Using PBEsol in ABINIT, runs at several settings of the biaxial strain in the (001) plane are made until the volume per atom of VW (Cmmm) lies within 0.1 Å³ of 14.1 Å³. The available settings are limited to -2, -1, 0, +1 and +2 %.

The search begins at 0 %, with a result of 14.4 Å³.

The value so far is too high. Since stretching a crystal usually gives it more volume, the next setting is -2 %, which gives 14.1 Å³. With this result inside the tolerance, the search is complete after two runs.